At which pressure does the lattice parameter b of La4Y2O9 (C2/m) reach 3.84 Å, within 0.01 Å? Calculations with PBE in CP2K answer this. For this question the available settings are 0, 5, 10 and 15 GPa. No other values can be computed.

Starting at 0 GPa, the calculation gives 3.88 Å.
Here the value is too high, and pressure usually shortens the lattice parameters. This points to 10 GPa as the next setting, which yields 3.81 Å.
A straight line through the last two runs reaches the target at about 5.7 GPa. The nearest available setting is 5 GPa, which gives 3.84 Å.
The result lies within the tolerance, and the search stops here.

All runs from the preceding steps appear in the table below, kept in the order in which they were made.

| pressure (GPa) | b (Å) |
|---|---|
| 0 | 3.88 |
| 10 | 3.81 |
| 5 | 3.84 |